Biaxial strain in the (0001) plane as a route to a target in-plane stress in GaAlN2 (P3m1)

At which biaxial strain in the (0001) plane does the in-plane stress of GaAlN2 (P3m1) reach 6.478 GPa, within 0.800 GPa? Calculations with PBE in the unnamed plane-wave code answer this. Runs could be performed at -2, -1, +1 and +2 % and at no other settings.

A first calculation at -2 % gives -9.173 GPa.

The value so far was too low. Since more stretching needs more tensile stress, the next run moved to -1 %, which gave -4.411 GPa.

Drawing a straight line through the last two results puts the target near +1.3 %, so the next run is at +1 %, the closest setting available. It gives 4.086 GPa.

On a straight line through the two latest results, the target falls at about +1.6 %, and the run at +2 %, the nearest available setting, gives 7.842 GPa.

The search therefore ends without a match. Its closest result is 7.842 GPa, obtained with +2 %. The target of 6.478 GPa lies between the results for +1 % and +2 %, and a straight line through them would reach it at roughly +1.6 %.